The question was at which strain along [100] under uniaxial stress the density of ZnSiO3 (Imm2) reached 5.39 g/cm³, within 0.01 g/cm³. We answered it with PBEsol calculations in VASP 6.6.1. The available settings were -1.2, 0, +1.2 and +2.4 %. No others could be used.

At 0 %, the first run gave 5.36 g/cm³.

So far the result was too low. It is known that stretching a crystal usually lowers its density. That pointed to -1.2 % as the next setting. The run gave 5.39 g/cm³.

This lay within the tolerance of the target, so we stopped.